This section identifies which of 13 crystals of space group R3m that contain phosphorus has a minimum direct gap of 2.1 eV, within 0.1 eV. We calculated candidates one by one with SCAN in VASP. All structures were first relaxed with PBEsol. The mean atomic mass of each candidate is known and given in the table.

| candidate | mean atomic mass (u) |
|---|---|
| Al3In2As3P2 | 59.73 |
| Al4GaSb3P2 | 60.49 |
| Al3GaAsP3 | 39.81 |
| AlGa3As3P | 61.49 |
| Al2Ga5As6P | 63.08 |
| Al2AsP | 39.96 |
| Al3In2As2P3 | 55.34 |
| Al2SbP | 51.67 |
| Al2Ga3As2P3 | 50.59 |
| AlGa6As4P3 | 59.85 |
| AlIn3P4 | 61.92 |
| AlIn3As3P | 78.40 |
| AlBPN | 20.69 |

For crystals of space group R3m that contain phosphorus, earlier results show that the minimum direct gap is mostly smaller where the mean atomic mass is higher. The search made use of this.

The first calculation, for Al3In2As2P3, gives 1.9 eV. The result falls short of the target. Al2Ga3As2P3, with its lower mean atomic mass of 50.59 u, gives 1.5 eV. The result for Al2Ga3As2P3 moved away from the target, against the rule of thumb. The mean atomic mass is not all that counts. To raise the result, we chose Al3GaAsP3, whose mean atomic mass is lower (39.81 u). This gives 2.1 eV. This is the crystal that was sought.